For TaWMo (Fmm2), the aim is a mean nearest-neighbour distance of 2.7369 Å, within 0.0010 Å. The strain along [100] under uniaxial stress is varied, and each setting is calculated with EAM in LAMMPS 22 Jul 2025. Calculations are available only at -3, -1.5, 0, +1.5 and +3 %.

A first run at 0 % gives 2.7473 Å. The value so far is too high. It is known that stretching a crystal usually moves its atoms apart. The next run therefore uses −1.5 %, which gives 2.7416 Å.

Fitting a straight line through the last two runs suggests about −2.7 %. At −3 %, the nearest available setting, the value is 2.7363 Å. This result is within the tolerance. No further run is needed.

Table 1 gathers the runs described in this section. Each row corresponds to one run, in the order performed.

\begin{tabular}{lr}
\hline
strain (\%) & mean nearest-neighbour distance (Å) \\
\hline
0 & 2.7473 \\
-1.5 & 2.7416 \\
-3 & 2.7363 \\
\hline
\end{tabular}